# Search over share of Ni replaced by Pd for a target mean nearest-neighbour distance of NiSi2 (fluorite)

At which share of Ni replaced by Pd does the mean nearest-neighbour distance of NiSi2 (fluorite) reach 2.4940 Å, within 0.0080 Å? This is determined by calculations with MS0 in VASP. Only the settings 0, 25, 50, 75 and 100 % are available for calculation.

A first run at 50 % gives 2.3790 Å.

Below target. To learn the direction, 75 % is tried next: 2.3971 Å.

Further in the same direction, at 100 %, a value of 2.4926 Å is found.

This meets the target of 2.4940 Å within the tolerance. No further runs were made.